Biaxial strain in the (001) plane needed to reach a target density in MnFeNi6 (P4/mmm)

Using MEAM in LAMMPS, we determine at which biaxial strain in the (001) plane the density of MnFeNi6 (P4/mmm) comes to 8.500 g/cm³, within 0.010 g/cm³. Calculations are available only at the following settings: -0.8, 0, +0.8 and +1.6 %.

We begin at 0 %, where the calculation gives 8.524 g/cm³.

Because stretching a crystal usually lowers its density, a result that is too high tells us which side to search on. The next run uses +1.6 % and gives 8.413 g/cm³.

The runs at 0 % and +1.6 % lie on either side of the target. At +0.8 %, between them, the value is 8.469 g/cm³.

The search ends without a match. Settings 0 % and +0.8 % sit next to each other and their results enclose 8.500 g/cm³, yet both fall outside the tolerance. The best available choice is 0 %, giving 8.524 g/cm³, and a straight line between the two results would reach the target near +0.35 %.

The following table gathers the runs from the text above, kept in the order in which they were done.

```
strain (%)	density (g/cm³)
0	8.524
1.6	8.413
0.8	8.469
```